For SiGe6C5 (Cm) I look for the pressure at which the mean nearest-neighbour distance comes to 1.860 Å, within 0.002 Å, using PBEsol calculations in the unnamed code. I can only run the calculation at 0, 4, 8 and 12 GPa, so I will restrict the search to these settings.

Starting at 8 GPa, I find 1.872 Å. The current result is too high. I use the fact that pressure usually brings the atoms closer together, so 12 GPa is the natural next step. It gives 1.859 Å.

This is close enough to the target of 1.860 Å, and the search ends after two runs. An interpolation between the runs puts the exact value of 1.860 Å at about 11.69 GPa.